Adjustment of biaxial strain in the (001) plane to reach the required isotopically pure lattice thermal conductivity at 300 K of TiCoSb (half-Heusler)

This memo records a search for the biaxial strain in the (001) plane at which TiCoSb (half-Heusler) has an isotopically pure lattice thermal conductivity at 300 K of 23.6 W/(m K), within 0.3 W/(m K), using PBEsol in VASP. Only the settings 0, +0.8, +1.6 and +2.4 % can be run.

The first run, at 0 %, gives 25.1 W/(m K).

The extreme setting used first gave a value above the target, so the search continues on one side only, with +0.8 %. The result is 23.4 W/(m K).

The result meets the target of 23.6 W/(m K) within tolerance. The search ends after two runs.